Adjusting biaxial strain in the (001) plane to reach a set density for GaAlP2 (P-4m2)

This section looks for the biaxial strain in the (001) plane at which the density of GaAlP2 (P-4m2) is 3.20 g/cm³, within 0.01 g/cm³. All runs use WC in SIESTA 5.4.2. Calculations can be carried out only at the following settings: -2, -1, 0, +1 and +2 %.

A first run at +1 % yields 3.16 g/cm³. So far the result is too low, and stretching a crystal usually lowers its density. This points to 0 % as the next setting, which yields 3.20 g/cm³. Here the result falls within the tolerance, which concludes the search.